Target mean nearest-neighbour distance among crystals that contain aluminium

The aim is to find, among 11 crystals that contain aluminium, one with a mean nearest-neighbour distance of 2.621 Å (tolerance 0.030 Å). Candidates are calculated one by one using PBE in SIESTA.

The candidates and their previously known mean atomic mass are listed here.

| candidate | structure | mean atomic mass (u) |
|---|---|---|
| La2YAlO6 | P3m1 | 49.0 |
| ZrAl2Cu | P4/nmm | 52.2 |
| Al3AsP2 | P3m1 | 36.3 |
| AlB3As2N2 | P3m1 | 29.7 |
| Al2Ga2SiCO2 | P3m1 | 33.2 |
| AlCoAg | I4mm | 64.6 |
| Sc3AlN4 | Cmmm | 27.2 |
| MnZnAlCu | P4mm | 52.7 |
| AlAg3 | Cu3Au type | 87.6 |
| Al3Ga3In2N8 | Cm | 39.5 |
| Sc2AlInO6 | Cm | 32.8 |

The choice was guided by earlier results for crystals that contain aluminium: where the mean atomic mass is higher, the mean nearest-neighbour distance is mostly larger as well.

1. The search begins with Sc3AlN4, whose mean nearest-neighbour distance comes out at 2.190 Å.
2. To bring the value up, a candidate with a higher mean atomic mass is needed. La2YAlO6, whose mean atomic mass is 49.0 u, gives 2.244 Å.
3. As the result falls short of the target, the next candidate has a higher mean atomic mass. AlCoAg (64.6 u) yields 2.525 Å.
4. With the result too low, the next choice is AlAg3, which has a higher mean atomic mass (87.6 u). The calculation gives 2.901 Å.

The search was closed at this point. Its rule, together with the values found so far, narrows the mean atomic mass of the crystal sought to between 64.6 u and 87.6 u. None of the candidates still untried lies within that range, and the closest result remains AlCoAg's, at 2.525 Å.